Target: a mean nearest-neighbour distance of 2.462 Å for AlGa2As3 (Imm2), tolerance 0.002 Å. Variable: biaxial strain in the (001) plane. Calculations: PBEsol in VASP. The accessible settings are limited to -2, -1, 0, +1 and +2 %.

The first run, at -1 %, gives 2.444 Å. Status: too low. Because stretching a crystal usually moves its atoms apart, the search moves to 0 %, which yields 2.452 Å. A straight line through the last two runs reaches the target at about +1.3 %. The nearest available setting is +1 %, which gives 2.461 Å. The target of 2.462 Å is met within tolerance, and the search stops here.